# Screening crystals that contain gallium for a target formation energy

Using PW91 in Quantum ESPRESSO, I calculate the formation energy of 9 crystals that contain gallium one at a time until one reaches −0.3422 eV/atom within 0.0200 eV/atom. The table gives the volume per atom of each candidate, taken from earlier calculations.

\begin{tabular}{lrr}
\hline
candidate & structure & volume per atom (Å³) \\
\hline
Li3Ga2 & R-3m & 15.34 \\
GaInP2 & P3m1 & 23.59 \\
Li2GaRh & F-43m & 13.50 \\
GaInSb2 & P3m1 & 33.08 \\
YGaN2 & P4/mmm & 12.86 \\
GaInAs2 & P3m1 & 26.63 \\
Sc2GaInN4 & Pmm2 & 11.47 \\
LaGa2 & P6/mmm & 24.07 \\
GaInN2 & P3m1 & 13.81 \\
\hline
\end{tabular}

For crystals that contain gallium, earlier results link a larger volume per atom to a higher formation energy in most cases. I pick candidates with this in mind. My first run is for Li2GaRh, and the result is −0.4899 eV/atom. Since this falls short, the next candidate should have a larger volume per atom. I choose Li3Ga2, at 15.34 Å³, and get −0.3386 eV/atom. The result lies within the tolerance, so this crystal is the one sought.